Among 11 crystals that contain zinc, we seek one with an effective electron mass of 0.11 mₑ (within 0.02 mₑ). Candidates are calculated singly, with PBEsol in VASP, until one meets this.

Previous calculations provide the band gap of each candidate, and the table below gathers them together.

| candidate | structure | band gap (eV) |
|---|---|---|
| Zn3TeN4 | Pmn2_1 | 0.370 |
| ZnSiO3 | R-3 | 3.841 |
| Hf4ZnCdO10 | Amm2 | 3.558 |
| Mg4Zn3CdTe8 | R3m | 1.268 |
| Mg2ZnCdS4 | P3m1 | 1.874 |
| Rb3KZnP2 | R3m | 0.839 |
| Mg4Zn3O7 | R3m | 2.292 |
| ZnCdMo2O8 | P2 | 2.252 |
| ZnSiCS | P3m1 | 1.281 |
| ZnCd3TeSe3 | P3m1 | 0.480 |
| Zn7Se2S5 | I-4m2 | 1.713 |

For crystals that contain zinc, previous results indicate that the effective electron mass is mostly larger where the band gap is larger. The search makes use of this when choosing the next crystal.

1. The search begins with Zn3TeN4, for which the calculation gives 0.07 mₑ.
2. That is too low, so the next candidate is a crystal with a larger band gap: ZnCd3TeSe3, whose band gap is 0.480 eV. It gives 0.06 mₑ.
3. The result for ZnCd3TeSe3 runs against the expected tendency and moves away from the target. Other things besides band gap must play a part, so the search continues. As the result lies below the target, the next choice is Mg4Zn3CdTe8, with a larger band gap of 1.268 eV. It gives 0.11 mₑ.

That matches the target, 0.11 mₑ, and the search ends here.